Among 11 crystals of three elements, one with a density of 8.0 g/cm³ (within 0.2 g/cm³) is sought. Candidates are calculated one after the other with LAK in VASP 6.6.1. The following table lists the mean atomic mass of the candidates, which is known beforehand.

| candidate | structure | mean atomic mass (u) |
|---|---|---|
| CaSnO3 | cubic perovskite | 41.4 |
| Ta2WMo3 | P4/mmm | 138.9 |
| Ti3WSi4 | Pmm2 | 55.0 |
| TaClF3 | cubic perovskite | 54.7 |
| TiAl2Pt | P4/mmm | 74.2 |
| W2TeO9 | P4/mmm | 53.3 |
| VMo2N3 | R32 | 47.5 |
| SrPbO3 | cubic perovskite | 68.6 |
| Al3BN4 | P-43m | 18.5 |
| TiMoSi | half-Heusler | 57.3 |
| Mg10GaTl | C2 | 43.1 |

For crystals of three elements, earlier results show that a higher mean atomic mass mostly goes with a higher density. This was used to guide the choice.

A first calculation for Al3BN4 yields 3.3 g/cm³. The value is too low. A candidate with a higher mean atomic mass, SrPbO3 at 68.6 u, was calculated next and yields 7.3 g/cm³. Taking the last two results as a straight line, the target corresponds to a mean atomic mass of roughly 77.4 u. TiAl2Pt (74.2 u) is the nearest remaining candidate, and 8.0 g/cm³ is obtained for it. This crystal meets the tolerance and is the one that was looked for.